The task is to find, among 8 crystals of space group Imm2, a crystal whose minimum direct gap is 1.5 eV within 0.1 eV. I run HSE06@PBE in GPAW for one candidate after another. The crystal structures come from an earlier relaxation with r2SCAN+D3(BJ).

The mean atomic mass is known for all candidates. The table below shows it.

```
candidate  mean atomic mass (u)
AlB3As4                   44.89
Ag2Bi2SO3                 89.22
Na2Bi2SO3                 68.00
ZnCdSn2O4                 59.90
As4TeSeS4                 63.45
GaB3N4                    19.77
AlB3P4                    22.91
AgNO2                     38.47
```

Earlier results for crystals of space group Imm2 show that those with a higher mean atomic mass mostly have a smaller minimum direct gap. I use this to choose the next candidate.

The first candidate is AlB3As4, and its minimum direct gap comes out as 1.3 eV. Too low. The next candidate should have a lower mean atomic mass, so I pick AlB3P4 (22.91 u), which gives 1.5 eV. So this crystal is the one I wanted, and I stop here.